We looked for a crystal among 11 crystals that contain nitrogen whose mean nearest-neighbour distance is 2.328 Å, with a tolerance of 0.020 Å. Each candidate was calculated in turn with r2SCAN in VASP. The known mean atomic mass values of the candidates are these:

| candidate | mean atomic mass (u) |
|---|---|
| Al2In3BN6 (P3m1) | 41.11 |
| AlGa2N3 (R3) | 34.74 |
| V2N (CdI2 type) | 38.63 |
| ZrHfTi2NbN5 (Imm2) | 52.84 |
| InAlN2 (Pca2_1) | 42.45 |
| In3As2N (I-4m2) | 84.72 |
| YSc2Ga2N5 (R3m) | 38.83 |
| ZrHfN2 (C2/m) | 74.43 |
| In4AsPN2 (I-42m) | 74.15 |
| Al2InN3 (Cmc2_1) | 35.13 |
| GeSnN2 (I-42d) | 54.84 |

Among crystals that contain nitrogen, earlier results show that a larger mean nearest-neighbour distance is mostly found where the mean atomic mass is higher. This guided our choice. First we calculated V2N: 1.995 Å. The value is below the target, so we picked In4AsPN2, which has a higher mean atomic mass (74.15 u). Its result is 2.319 Å. Since this is within the tolerance of the target, we can stop here.